The question here is which biaxial strain in the (001) plane brings the volume per atom of V3B4 (Immm) to 8.54 Å³ within 0.02 Å³. It is answered with optB88-vdW calculations in VASP. At settings other than -1.6, -0.8, 0, +0.8 and +1.6 %, no runs could be done.

We start at −1.6 %, which gives 8.33 Å³.

Up to this point the value was too low. It is known that stretching a crystal usually gives it more volume, so the search moved to −0.8 % and obtained 8.44 Å³.

A linear estimate based on the last two runs points to about −0.07 %. We therefore run at 0 %, the closest available setting, and obtain 8.55 Å³.

This is within the tolerance, so the search ended after three runs.

All of these runs are collected in the following table in the order they were carried out.

```
strain (%)  volume per atom (Å³)
−1.6                        8.33
−0.8                        8.44
0                           8.55
```